To find which of 12 zinc vacancies in crystals that contain zinc reaches a defect formation energy of 0.603 eV within 0.100 eV, the defect formation energy is calculated for one candidate after another with PET-OMAD-S in UPET.

Candidates and their maximum shift of a host atom, from prior calculations:

| candidate | crystal structure | defect | max. shift of a host atom (Å) |
|---|---|---|---|
| Zn5Cd5Te8S2 | Cm | Zn vacancy (site 5 of 5), cell of 39 atoms | 0.376 |
| Zn7HgSe2S6 | Cm | Zn vacancy (site 5 of 7), cell of 31 atoms | 0.274 |
| Zn5Cd | P-6m2 | Zn vacancy (site 2 of 3), cell of 23 atoms | 0.162 |
| SrZn13 | Fm-3c | Zn vacancy (12-fold site), cell of 27 atoms | 0.078 |
| ZnCu7 | P2/m | Zn vacancy, cell of 31 atoms | 0.123 |
| CaZn2P2 | C2/m | Zn vacancy, +1.5% biaxial strain in the (10-10) plane, cell of 29 atoms | 0.164 |
| Zn3BeCd4Te8 | Pm | Zn vacancy (site 1 of 3), cell of 31 atoms | 0.309 |
| MgZn2 | cubic Laves | Zn vacancy, cell of 23 atoms | 0.087 |
| Zn2HgTe2Se | I-4m2 | Zn vacancy, cell of 29 atoms | 0.317 |
| LiZn | CsCl type | Zn vacancy, cell of 31 atoms | 0.173 |
| KZnBi | P4/nmm | Zn vacancy, cell of 23 atoms | 0.098 |
| Zn2Cd2SeS3 | P3m1 | Zn vacancy (next to 3 S and 1 Se), cell of 31 atoms | 0.238 |

Earlier results for zinc vacancies in crystals that contain zinc show that those with a larger maximum shift of a host atom mostly have a higher defect formation energy. This guides the choice. The first candidate is the Zn vacancy in Zn5Cd, with a calculated defect formation energy of 0.321 eV. This is too low, so the next candidate has a larger maximum shift of a host atom: the Zn vacancy in LiZn, with 0.173 Å. It gives 0.576 eV. This crystal meets the criterion, so no further candidates are checked.